## Which of the crystals of three elements has the wanted band gap

Among 11 crystals of three elements, which one has a band gap of 1.445 eV (within 0.200 eV)? We compute candidates singly with PBE in ABINIT. The structures come from a prior relaxation with PBEsol.

For each candidate, the mean atomic mass is already known:

| candidate | mean atomic mass (u) |
|---|---|
| PbZrO3 (P4mm) | 69 |
| AlInO3 (R3m) | 38 |
| Al4GaP5 (R3m) | 33 |
| SiGe3O8 (Immm) | 31 |
| ZnSiO3 (Ibam) | 28 |
| Ba3P2O8 (R-3m) | 46 |
| Nb2PbS (Imm2) | 106 |
| Li8SnO6 (R-3) | 18 |
| HfTaSi2 (Pmmm) | 104 |
| GaInAs2 (P3m1) | 84 |
| Zn2SeS (P3m1) | 60 |

To choose candidates, we use a trend from earlier results: among crystals of three elements, a higher mean atomic mass mostly comes with a smaller band gap. A first calculation for SiGe3O8 yields 2.303 eV. The result exceeds the target. Next comes Ba3P2O8, whose mean atomic mass is higher at 46 u, and it yields 5.370 eV. Ba3P2O8 goes against the rule of thumb and moves away from the target. The mean atomic mass alone does not decide, and we go on. We need a higher mean atomic mass and take Nb2PbS, with 106 u. It returns 0.000 eV. Fitting a straight line to the last two results places the target at a mean atomic mass of about 90 u. GaInAs2, at 84 u, is the closest of those left, and its result is 0.000 eV. The value lies below the target, so the next candidate has a lower mean atomic mass: Zn2SeS at 60 u, giving 1.518 eV. This meets the target 1.445 eV, so this crystal is the one we look for. The search ends after five runs.